For HfSeS (P3m1), the biaxial strain in the (0001) plane is varied until the mean nearest-neighbour distance reaches 2.5763 Å within 0.0008 Å. All runs use PBE+D3(BJ) in GPAW. The workflow accepts -1, -0.5, 0, +0.5 and +1 % as settings and no others.

Starting at 0 %, the run returns 2.5834 Å.

It is known that stretching a crystal usually moves its atoms apart. As the value so far is too high, −0.5 % is the appropriate next setting. It yields 2.5796 Å.

A straight line through the last two runs reaches the target at about −0.93 %. The nearest available setting is −1 %, which gives 2.5759 Å.

The target of 2.5763 Å is met within the tolerance after three runs.

The following table records every run in the sequence in which it was carried out.

| strain (%) | mean nearest-neighbour distance (Å) |
|---|---|
| 0 | 2.5834 |
| −0.5 | 2.5796 |
| −1 | 2.5759 |